**Which pressure brings the lattice parameter a of Ge5Sn (P3m1) to its target value**

The question for this part of the work was at what pressure the lattice parameter a of Ge5Sn (P3m1) comes to 4.1414 Å, within 0.0060 Å. We answered it with GFN1-xTB calculations in tblite. The calculations could only be carried out at 0, 1.5, 3 and 6 GPa, so the answer has to be read from these settings.

We began at 0 GPa and obtained 4.1719 Å. The value obtained so far was too high, and since pressure usually shortens the lattice parameters, the search moved to 3 GPa, which gave 4.1109 Å. From a linear estimate based on the last two runs we expected the target at about 1.5 GPa, so we ran at 1.5 GPa, the closest setting available, and obtained 4.1399 Å. This lies within the tolerance, so the search ended here after three runs.